The question was which of 10 crystals of space group Ima2 had an effective hole mass of 1.568 mₑ, within 0.040 mₑ. We calculated the effective hole mass one candidate at a time, with r2SCAN in VASP 6.6.1. Each candidate had a minimum direct gap from previous calculations. These values are listed below.

| candidate | minimum direct gap (eV) |
|---|---|
| GeSnN2 | 1.8 |
| YInTeSe | 0.8 |
| CdSnTeSe | 0.5 |
| In2Pb2O5 | 1.7 |
| CdZnS2 | 1.9 |
| PtSnSeS3 | 1.0 |
| GaInTeSe | 0.8 |
| TeSeO4 | 3.5 |
| In2TeO | 1.1 |
| MgSnTeSe | 0.5 |

Among crystals of space group Ima2, a larger minimum direct gap had mostly gone with a larger effective hole mass in earlier results. We used this to choose. First came PtSnSeS3. Its effective hole mass was 0.562 mₑ. Too low. The next candidate needed a larger minimum direct gap. TeSeO4 had 3.5 eV and gave 1.551 mₑ. That was within the tolerance, so this crystal was the one sought. No more crystals were tried.